The question here is what strain along [111] under uniaxial stress brings the density of Rh (fcc) to 13.01 g/cm³, within 0.01 g/cm³. Runs with LDA in the unnamed code are used to find it. The data set contains runs for -1.2, 0, +1.2 and +2.4 %, and for no other settings.

A first run is made at 0 %. It gives 12.92 g/cm³. We know that stretching a crystal usually lowers its density. With the value so far too low, the next run is placed at -1.2 %. It gives 13.01 g/cm³. The result is within the tolerance, so the search stops here.